### Finding the biaxial strain in the (100) plane that gives Si9Ge3N16 (P1) a chosen minimum direct gap

The aim is to set the biaxial strain in the (100) plane so that Si9Ge3N16 (P1) reaches a minimum direct gap of 3.84 eV, to within 0.02 eV. Calculations with optB86b-vdW in VASP are used for this. The structures were relaxed beforehand with PBE. Runs are only possible at -1.5, -1, -0.5 and 0 %.

To begin, we take -0.5 %. This yields 3.94 eV. That is too high. One run cannot show which way to go, so we try a second setting, at -1 %. It gives 4.04 eV. On a straight line through the last two results, the target lies at about 0.00 %. At 0 %, the nearest available setting, we get 3.83 eV. This is within the tolerance, so the search ends.